Our goal is a crystal with an effective hole mass of 1.50 mₑ, allowing 0.04 mₑ either way. There are 9 crystals of space group P6_3/mmc to choose from, and each calculation, done with PBE+D3(BJ) in VASP, covers one of them. For each candidate, the minimum direct gap is known from earlier calculations and is shown in the table.

```
candidate	minimum direct gap (eV)
InSe	0.36
MoSe2	1.46
WSe2	1.56
WS2	1.83
CsCaBr3	4.21
MoS2	1.71
WO2	1.53
CsMgBr3	4.19
AlB2N3	2.39
```

This trend holds for crystals of space group P6_3/mmc in earlier results: a larger minimum direct gap mostly comes with a larger effective hole mass. It helps us decide which candidate to try.

Starting with WS2, we get 0.63 mₑ. Being below the target, the result points to a larger minimum direct gap. For CsMgBr3 (minimum direct gap 4.19 eV), the calculation gave 1.33 mₑ. Since the result is too low, CsCaBr3 comes next. Its minimum direct gap of 4.21 eV is larger. The calculation gives 1.49 mₑ. This crystal meets the target, and we have found it after three runs.